This memo reports a search among 14 crystals of space group P31m for one with a band gap of 0.95 eV, to within 0.06 eV. Candidates are calculated one after another with r2SCAN+D3(BJ) using the unnamed plane-wave code. Known values of the mean nearest-neighbour distance, from earlier calculations, are as follows.

| candidate | mean nearest-neighbour distance (Å) |
|---|---|
| In6AsN5 | 2.19 |
| Al5GaTl6Se9S3 | 2.54 |
| B6Sb5P | 2.12 |
| Pt6Te6SeS5 | 2.56 |
| Zn3Hg3TeSe3S2 | 2.47 |
| Al3In3SbAs3P2 | 2.49 |
| Pt6Te6Se5S | 2.59 |
| Zn6Sb3BrCl2 | 2.57 |
| Zn6As3BrCl2 | 2.41 |
| Ga6AsN5 | 1.99 |
| Al3Ga2InN6 | 1.92 |
| In6SbAs2P3 | 2.59 |
| B6SbP5 | 1.98 |
| Zn3Hg3Te2Se3S | 2.49 |

Within crystals of space group P31m, the mean nearest-neighbour distance and the band gap have tended to move in opposite directions: those with a larger mean nearest-neighbour distance mostly have a smaller band gap. This informs the choice.

Ga6AsN5 was calculated first and gives 1.50 eV. Too high. Moving to a larger mean nearest-neighbour distance, the next candidate is In6AsN5 (2.19 Å), which gives 0.00 eV. From the last two results, a linear estimate calls for a mean nearest-neighbour distance of roughly 2.06 Å. Next is B6Sb5P, with 2.12 Å, returning 0.94 eV. This is the crystal the search was looking for, so it ends here.